At what biaxial strain in the (001) plane does the strain normal to the plane of TiW2 (Cmmm) reach 1.338 %, to within 0.200 %? Calculations with PBE in the unnamed code answer the question. The choice is limited, as the calculations can be carried out only at -1.5, -0.75, +0.75 and +1.5 %.

We begin at +0.75 %, which yields -0.855 %. Because a crystal that is stretched in a plane usually gets thinner across it, a value that is too low points towards -1.5 %. Running that setting yields 1.681 %. Since the results at -1.5 % and +0.75 % bracket the target, we try -0.75 %, which sits between them, and obtain 0.830 %. The search ends without a match. The target of 1.338 % lies between the results for -1.5 % and -0.75 %, which are neighbouring settings, but neither comes within the tolerance. The closer of the two is -1.5 %, at 1.681 %, and a straight line between the two results would reach the target at about -1.20 %.